The target is a band gap of 2.002 eV, within 0.100 eV, among 10 crystals of two elements. Calculations with RPBE in VASP 6.6.1 were done for one candidate at a time. The crystal structures had already been relaxed with r2SCAN before these calculations were done. The following table lists the known mean atomic mass of each candidate.

| candidate | structure | mean atomic mass (u) |
|---|---|---|
| GeO2 | fluorite | 35 |
| TiRu | CsCl type | 74 |
| GeO2 | P6_222 | 35 |
| BaO2 | Pnma | 56 |
| InN | wurtzite | 64 |
| GaN | wurtzite | 42 |
| SiGe | wurtzite | 50 |
| Au3Pt | Cu3Au type | 196 |
| GeO2 | Pccn | 35 |
| AlRu | CsCl type | 64 |

For crystals of two elements, earlier results suggest that a higher mean atomic mass usually goes with a smaller band gap. This trend helped to decide which candidate to try next.

The search started with GeO2 (Pccn), giving a band gap of 3.449 eV. The value is above the target, so the next candidate has a higher mean atomic mass. This is InN (64 u), which gives 0.000 eV. The last two results give a linear estimate of about 47 u for the mean atomic mass. Among those left, SiGe comes nearest at 50 u, and its result is 0.520 eV. The result falls short of the target, so GaN was chosen for its lower mean atomic mass (42 u). It gives 2.000 eV. This meets the target: GaN gives 2.000 eV, after four runs altogether.